**On the choice of pressure that gives AlRh (CsCl type) a desired linear thermal expansion coefficient at 300 K**

Calculations with PBEsol in Quantum ESPRESSO 7.5 are used to determine the pressure at which AlRh (CsCl type) attains a linear thermal expansion coefficient at 300 K of 7.45 ×10⁻⁶/K, to within 0.06 ×10⁻⁶/K. It should be kept in mind that the available settings are restricted to 0, 1.5, 3 and 6 GPa, and no calculation can be performed between or beyond them.

The first run, at 0 GPa, gives 8.60 ×10⁻⁶/K. The search began at an end of the available settings, where the result proved too high. With every remaining option on the opposite side, the natural next step was 3 GPa, and it produced 7.98 ×10⁻⁶/K. Drawing a straight line through the last two points, one expects the target near 5.6 GPa. The run at 6 GPa, the nearest setting to this, yields 7.44 ×10⁻⁶/K. This meets the target 7.45 ×10⁻⁶/K within the tolerance, which concludes the search after three runs.